Goal: find among 11 crystals that contain indium a crystal whose band gap is 0.49 eV, within 0.09 eV. Each candidate was calculated separately with PBE in GPAW. Before these calculations, all structures had already been relaxed with LDA.

We used the known mean atomic mass of the candidates, listed here.

| candidate | mean atomic mass (u) |
|---|---|
| Sc2InN3 (I4/mmm) | 41.1 |
| Sc2GaInO6 (P-3m1) | 37.0 |
| ScAl2InN4 (P3m1) | 33.7 |
| GaInBi2 (R3m) | 150.6 |
| ScAl4InN6 (Cm) | 29.3 |
| Al2InN3 (Cm) | 35.1 |
| InCuSeS (I2_12_12_1) | 72.3 |
| Al2Ga2In4Sb5As3 (Pm) | 92.9 |
| YInAg4 (F-43m) | 105.9 |
| In2Cu3Au3 (Amm2) | 126.4 |
| GaInCd3GeO8 (Cm) | 51.6 |

Earlier results for crystals that contain indium showed that those with a higher mean atomic mass mostly have a smaller band gap. This guided the choice of candidates.

First calculated was In2Cu3Au3, with a band gap of 0.00 eV. The result fell short of the target, so we went to YInAg4, whose mean atomic mass of 105.9 u is lower. It gave 0.00 eV. The value was below the target. We moved to a lower mean atomic mass and took Al2Ga2In4Sb5As3 (92.9 u), which gave 0.00 eV. This was too low, so a crystal with a lower mean atomic mass came next: InCuSeS, whose mean atomic mass is 72.3 u. It gave 0.00 eV. Since the result was too low, we chose GaInCd3GeO8, with a lower mean atomic mass (51.6 u). Its result was 0.54 eV. The result was within the tolerance, and the search ended with this crystal.